To find the biaxial strain in the (100) plane at which the mean nearest-neighbour distance of GeSn (F222) comes to 2.75 Å (within 0.01 Å), I ran PBEsol calculations in the unnamed plane-wave code. Settings other than -3.6, -2.4, -1.2 and 0 % could not be run, so only those values are covered.

I began at 0 % and got 2.78 Å. Here the physics helps: stretching a crystal usually moves its atoms apart. With the current value too high, the search moves to -2.4 %, giving 2.72 Å. Linearly, the last two runs point to about -1.2 %. I used -1.2 %, the nearest setting, and got 2.75 Å. So -1.2 % does it, giving 2.75 Å, within range of 2.75 Å, after three runs.